## Finding the share of S replaced by Se that sets the maximum zone-centre vibration frequency of NbCu3S4 (P-43m)

This search finds the share of S replaced by Se for which the maximum zone-centre vibration frequency of NbCu3S4 (P-43m) equals 418 cm⁻¹ within 1 cm⁻¹. Calculations: PBE, VASP 6.6.1. The available settings are 0, 25, 50, 75 and 100 %. No other settings can be run.

We start at 25 %. The result is 416 cm⁻¹. The result is below the target. A single run cannot tell the direction, so the next one is at 75 %. It gives 404 cm⁻¹. This step moved away from the target. A run at 0 %, on the opposite side, gives 421 cm⁻¹. Between 0 % and 25 % there is no further setting to try. Their results enclose the target of 418 cm⁻¹, yet neither meets the tolerance. The best is 25 %, at 416 cm⁻¹. A linear estimate puts the target at about 15 %.